Target: an effective hole mass of 1.32 mₑ, within 0.05 mₑ. Candidates: 11 crystals that contain scandium. Method: r2SCAN in the unnamed code, one candidate per run.

For each candidate, the minimum direct gap from earlier calculations is as follows:

```
candidate              minimum direct gap (eV)
LaSc2S4I (P4/mmm)                        0.981
YScN2 (Pmmn)                             0.452
Sc3AlN4 (R-3m)                           1.916
SrSc2SnO6 (R32)                          2.024
Sc2AlN3 (C2/m)                           0.881
BaLiScTeO6 (F-43m)                       1.828
KScZr2O6 (P4/mmm)                        2.355
ScPdSb (half-Heusler)                    1.252
YScV2O8 (I-4)                            2.936
YSc2GaN4 (I4/mmm)                        0.900
ScAlO3 (R-3c)                            4.510
```

In earlier results for crystals that contain scandium, those with a larger minimum direct gap mostly have a larger effective hole mass. The choice of candidate follows this trend.

The search starts with YScV2O8, which gives 1.98 mₑ. A smaller minimum direct gap should lower the result, so BaLiScTeO6 (1.828 eV) follows and gives 0.98 mₑ. A straight line through the last two results puts the target at a minimum direct gap of about 2.205 eV. Of the remaining candidates, KScZr2O6 comes nearest, at 2.355 eV, and gives 1.31 mₑ. This crystal is the one sought, and the search ends.